Screening crystals of space group R3m by minimum direct gap

The task: find one of 12 crystals of space group R3m whose minimum direct gap is 3.61 eV, within 0.10 eV. We calculate candidates one by one with mBJ in VASP. Before these calculations we relax all structures with PBEsol.

The mean atomic mass of every candidate is already known. The table lists it.

| candidate | mean atomic mass (u) |
|---|---|
| Li4CuAuSb2 | 66.5 |
| Cd2TeSe | 107.8 |
| AlGaIn2N4 | 47.8 |
| SiC3 | 16.0 |
| ZnTe | 96.5 |
| ScBN2 | 20.9 |
| CsGeI3 | 117.2 |
| MgSnSeS | 63.5 |
| Al3In2N5 | 38.1 |
| GaAlSb2 | 85.1 |
| NaHO | 13.3 |
| Cd2PI | 95.7 |

The choice follows a trend from earlier results for crystals of space group R3m: a higher mean atomic mass mostly comes with a smaller minimum direct gap.

First we calculate Cd2TeSe. We get 1.43 eV. The value falls short. We choose Li4CuAuSb2, whose mean atomic mass of 66.5 u is lower. The calculation yields 0.37 eV. Li4CuAuSb2 breaks the rule of thumb. Its result moves away from the target. The mean atomic mass alone does not decide. We continue. We need a higher value, so we move to a lower mean atomic mass. NaHO has 13.3 u and gives 6.96 eV. We draw a straight line through the last two points. It predicts the target near a mean atomic mass of 40.3 u. The closest remaining candidate is Al3In2N5 (38.1 u). Its result is 1.81 eV. A straight line through the two latest results points to a mean atomic mass near 29.4 u. The remaining candidate closest to this is ScBN2 (20.9 u). The calculation yields 3.66 eV. That matches the target of 3.61 eV, and we stop here after five runs.